Which biaxial strain in the (001) plane gives ZrHfN2 (C2/m) a strain normal to the plane of 0.39 %, to within 0.08 %? Calculations with r2SCAN in VASP are used to find out. Consider only -1, -0.5, +0.5 and +1 %, since runs at any other setting are not possible here.

We begin at +0.5 % and obtain -0.39 %. With the value too low, the next setting is chosen on the side indicated by the fact that a crystal that is stretched in a plane usually gets thinner across it. This is -1 %, and the result is 0.79 %. A straight line through the last two runs reaches the target at about -0.49 %. The nearest available setting is -0.5 %, which gives 0.39 %. This meets the target of 0.39 % within the tolerance. The search ends after three runs.